The aim is to find the biaxial strain in the (001) plane at which ZnSnP2 (I-42d) has a density of 4.625 g/cm³, to within 0.010 g/cm³. Each run uses r2SCAN in VASP. No setting other than -2, -1, 0, +1 and +2 % is available for a run.

The first run, at 0 %, gives 4.527 g/cm³. The current result is too low, and stretching a crystal usually lowers its density. This points to −1 % as the next setting. The run there gives 4.576 g/cm³.

A straight line through the last two runs reaches the target at about −2.0 %. The nearest available setting is −2 %, which gives 4.627 g/cm³. This is within the tolerance, and the search ends.